### Search over biaxial strain in the (001) plane for a prescribed volume per atom of Zr2HfNbO8 (P-4m2)

Target: volume per atom of Zr2HfNbO8 (P-4m2) equal to 10.61 Å³, tolerance 0.02 Å³. Variable: biaxial strain in the (001) plane. Method: PET-OMAD-S. Program: UPET. Runs are available only at the following settings: -1.5, -0.75, 0, +0.75 and +1.5 %.

At +1.5 %, the calculated value is 11.08 Å³. As stretching a crystal usually gives it more volume, a value that is too high indicates on which side to continue. The next run uses +0.75 % and yields 10.96 Å³. The last two results, joined by a straight line, put the target near -1.44 %. The run is made at -1.5 %, the closest available setting, and gives 10.60 Å³. The search is terminated: the tolerance is satisfied after three runs.

The following table lists the runs above in the order in which they were made.

| strain (%) | volume per atom (Å³) |
|---|---|
| 1.5 | 11.08 |
| 0.75 | 10.96 |
| -1.5 | 10.60 |